Here the task is to find the biaxial strain in the (001) plane that brings the mean nearest-neighbour distance of BaSrZr2O6 (Amm2) to 2.2388 Å, with a tolerance of 0.0020 Å. The runs are done with PBEsol in VASP 6.6.1. Keep in mind that the only settings I am able to compute are 0, +1.5, +3 and +4.5 %.

To start, I take 0 % and get 2.2125 Å.

So far the result is too low, and I know that stretching a crystal usually moves its atoms apart. That points me to +3 %. It gives 2.2394 Å. That meets the target 2.2388 Å within the tolerance, and I stop.